Matching a target minimum optical phonon frequency in LiPF6 (R-3) by varying the biaxial strain in the (0001) plane

Which biaxial strain in the (0001) plane gives LiPF6 (R-3) a minimum optical phonon frequency of 63 cm⁻¹, within 2 cm⁻¹? To find out, we ran PBE calculations in VASP at several settings. The calculations are restricted to the following settings: 0, +1, +2 and +3 %.

We begin at 0 %, which yields 66 cm⁻¹. The starting setting was at one end of the range, and the value it produced is too high. This leaves only settings on one side to try. We therefore continue with +1 %, which yields 58 cm⁻¹. Between 0 % and +1 % the result passes the target of 63 cm⁻¹, but neither of these neighbouring settings lands within the tolerance. The best available result is 66 cm⁻¹, from 0 %. Linear interpolation places the target at roughly +0.4 %.